This example searches 12 crystals that contain niobium for a formation energy of −0.883 eV/atom, within 0.090 eV/atom. Using VASP with PBE, we calculate the candidates one by one.

For each candidate, the mean nearest-neighbour distance is known from earlier calculations:

```
candidate	mean nearest-neighbour distance (Å)
Nb3V (Fm-3m)	2.8058
HfTa6NbSi8 (Amm2)	2.6686
ZrTiNb2N4 (C2/m)	2.1706
Ta2NbVSi4 (Pmmm)	2.5543
TaNbMo2P4 (Imm2)	2.4853
NaLiTaNbSe6 (R3)	2.5202
Nb4SiCN2 (I4/mmm)	2.2614
HfNbC2 (Imma)	2.2679
Na4NbSbAs4 (I222)	2.7151
TiTaNb2Co8 (P3m1)	2.4847
Ba2NbRuO6 (P4/mmm)	2.1796
TiNbO4 (R-3m)	2.1175
```

Since earlier results for crystals that contain niobium show that a larger mean nearest-neighbour distance mostly goes with a higher formation energy, we can use the mean nearest-neighbour distance to guide the choice.

The first candidate is TiNbO4, with a formation energy of −2.588 eV/atom.

Below the target: a larger mean nearest-neighbour distance is needed, and Ta2NbVSi4, at 2.5543 Å, gives −0.257 eV/atom.

A linear estimate from the two most recent results suggests a mean nearest-neighbour distance of roughly 2.4370 Å. The closest candidate left is TiTaNb2Co8, at 2.4847 Å, which yields −0.212 eV/atom.

The result for TiTaNb2Co8 moved away from the target, against the rule of thumb. So the mean nearest-neighbour distance is not all that counts. The search continues. Since the value is too high, HfNbC2 is tried next, having a smaller mean nearest-neighbour distance of 2.2679 Å. It yields −0.828 eV/atom.

That is close enough to −0.883 eV/atom, and the search ends with this crystal.